### Crystals of space group P4/mmm: matching a target volume per atom

Target: a volume per atom of 22.925 Å³, within 0.500 Å³. The candidates are 11 crystals of space group P4/mmm. Their volume per atom is calculated one by one with r2SCAN in the unnamed plane-wave code.

Each candidate's mean atomic mass is given in the following table.

| candidate | mean atomic mass (u) |
|---|---|
| Ba2HfPbO6 | 75.6 |
| TiAlN2 | 25.7 |
| Li2MgSn | 39.2 |
| Na2Si2O5 | 20.2 |
| ScNbPb2O6 | 64.8 |
| Sn2AsP | 85.8 |
| CuSn3 | 104.9 |
| AlCuRh2 | 74.1 |
| Mg2ZnCdSe4 | 67.8 |
| Al3Ni2Pt | 65.6 |
| GaInS2 | 62.2 |

Earlier results for crystals of space group P4/mmm show a trend. Those with a higher mean atomic mass mostly have a larger volume per atom. This guides the choice. The rule applies only to crystals of space group P4/mmm. A first calculation for Al3Ni2Pt gives 12.647 Å³. The result is too low. Next comes CuSn3, with a higher mean atomic mass of 104.9 u. Its value is 22.847 Å³. The match is found. The search ends here, after two runs.